We looked for a crystal with a mean nearest-neighbour distance of 2.0948 Å, give or take 0.0300 Å, among 11 crystals of two elements. Candidates were calculated one by one with PET-MAD-S 1.6 in UPET. We already have the mean atomic mass for all candidates, as shown here:

```
candidate    structure  mean atomic mass (u)
SrPd5           P6/mmm                103.29
TaMo            P4/nmm                138.45
V2O5            I4/mmm                 25.98
PtSe         NiAs type                137.03
GaMo              Cmcm                 82.84
TiNb              Pmmn                 70.39
NbCo2      cubic Laves                 70.26
Li5Sn7            I4mm                 72.14
Nb5Te4            I4/m                108.33
AuPd            P4/mmm                151.69
IrRu              R-3m                146.64
```

Earlier results for crystals of two elements show that those with a higher mean atomic mass mostly have a larger mean nearest-neighbour distance. This helps decide which candidate to try next. We start with PtSe, which gives 2.6749 Å. The result is above the target, so the next candidate should have a lower mean atomic mass. NbCo2, with 70.26 u, comes out at 2.4935 Å. Since that is too high, we pick V2O5, whose mean atomic mass is lower at 25.98 u. Its result is 1.7775 Å. No match this time. For the target (2.0948 Å), the results and the selection rule point to a mean atomic mass somewhere between 25.98 u and 70.26 u, and none of the candidates left to try lies there. Closest so far: V2O5, with 1.7775 Å.